# Locating a prescribed effective hole mass among crystals of space group Cmm2

Of 11 crystals of space group Cmm2, one with an effective hole mass of 1.59 mₑ, within 0.05 mₑ, is sought. Each candidate is calculated in turn with PBEsol in GPAW.

Values of minimum direct gap from earlier calculations are as follows.

```json
[
  {"candidate": "TaAu3Te2Se2", "minimum direct gap (eV)": 1.133},
  {"candidate": "Si2GeSnO8", "minimum direct gap (eV)": 2.376},
  {"candidate": "SiGe2SnO8", "minimum direct gap (eV)": 1.719},
  {"candidate": "Mg3Zn2Hg3Se8", "minimum direct gap (eV)": 0.619},
  {"candidate": "TiSiSn2O8", "minimum direct gap (eV)": 2.037},
  {"candidate": "HfSiSn2O8", "minimum direct gap (eV)": 2.007},
  {"candidate": "TaCu3As2I2", "minimum direct gap (eV)": 0.808},
  {"candidate": "Hf2NbAlO8", "minimum direct gap (eV)": 2.502},
  {"candidate": "Ti2GeSnO8", "minimum direct gap (eV)": 1.584},
  {"candidate": "Zn2Hg3Pb3Se8", "minimum direct gap (eV)": 0.797},
  {"candidate": "Zn3PbSe2S2", "minimum direct gap (eV)": 1.543}
]
```

Among crystals of space group Cmm2, a larger minimum direct gap has mostly gone with a larger effective hole mass in earlier results. The choice of candidate follows this trend. For Hf2NbAlO8, the first candidate, the effective hole mass is 1.95 mₑ. Too high, so a crystal with a smaller minimum direct gap is next: TiSiSn2O8, with minimum direct gap 2.037 eV. It gives 1.58 mₑ. The result matches the target 1.59 mₑ, so this is the crystal looked for. The search stops after two runs.